Which of 13 crystals that contain gallium has a formation energy of -0.3036 eV/atom, within 0.0400 eV/atom? The formation energy is calculated with LDA in VASP 6.6.1, one candidate at a time.

From earlier calculations, the candidates have the following volumes per atom:

| candidate | volume per atom (Å³) |
|---|---|
| Ga2TeSe (P3m1) | 25.994 |
| Ga7Pt3 (Im-3m) | 16.457 |
| ScAlGa2Se6 (R3) | 21.230 |
| YAlGa2N4 (P2/m) | 10.275 |
| AlGa2In3P6 (Cm) | 22.237 |
| GaAuSeS (P3m1) | 22.612 |
| AlGaAsP (Pm) | 21.059 |
| GaIn2As3 (P3m1) | 25.692 |
| Nb3Ga3N8 (P-6) | 14.066 |
| GaB2PN2 (I-4m2) | 9.354 |
| ScAlGaN3 (P3m1) | 9.431 |
| Ga2SeS (P3m1) | 21.964 |
| Sc5GaN6 (P-3m1) | 10.622 |

Among crystals that contain gallium, earlier results link a larger volume per atom to a higher formation energy in most cases. The search uses this.

1. The first candidate is GaIn2As3, with a formation energy of -0.2177 eV/atom.
2. A smaller volume per atom should lower the result, so GaAuSeS (22.612 Å³) follows and gives -0.2600 eV/atom.
3. Linear estimate: a volume per atom of about 19.437 Å³. Nearest remaining candidate: AlGaAsP, at 21.059 Å³, giving -0.4426 eV/atom.
4. A straight line through the last two results puts the target at a volume per atom of about 22.241 Å³. Of the remaining candidates, AlGa2In3P6 comes nearest, at 22.237 Å³, and gives -0.3194 eV/atom.

This crystal fits the target, and no further candidates are needed.